This search looks for the pressure that brings the mean nearest-neighbour distance of Ca2Ge (P6_3/mmc) to 3.0981 Å, within 0.0060 Å, using PET-MAD-S 1.6 in UPET. Calculations are available at 0, 2, 4 and 8 GPa and at no other settings.

Run one is at 8 GPa and gives 2.9773 Å. Pressure usually brings the atoms closer together. With the current value too low, that points to 4 GPa, which gives 3.0324 Å.

Drawing a straight line through the last two results puts the target near -0.8 GPa. Next run at 0 GPa, the nearest available, gives 3.1016 Å. Target reached within the tolerance after three runs, so no further runs are needed.